This search varies the biaxial strain in the (001) plane for NiRuGe2 (P2_1/m). The target is a mean nearest-neighbour distance of 2.4169 Å, give or take 0.0010 Å. The calculations use rSCAN in VASP. Calculations can be done for -2.4, -1.2, 0, +1.2 and +2.4 % and for no other setting.

At 0 %, the first run yields 2.4031 Å.

The current value is too low. The next setting follows from physics, because stretching a crystal usually moves its atoms apart. We choose +2.4 %. It yields 2.4167 Å. This result meets the target. The search stops after two runs.